Worked example: the thickness of a film with (100) faces at which Al4N3F3 (C2) reaches a given band gap

We wish to know the thickness of a film with (100) faces at which the band gap of Al4N3F3 (C2) comes to 1.50 eV, give or take 0.05 eV. Calculations with PBEsol, carried out in Quantum ESPRESSO, will settle the question. The settings at which a run can be made are 4.1, 8.1, 12.2 and 16.2 Å, and none besides.

The opening run is made at 12.2 Å, and it returns 1.61 eV. Too high so far. To learn which way the value moves, we add a run at 8.1 Å, which yields 1.49 eV. We are within the tolerance, so the search is complete.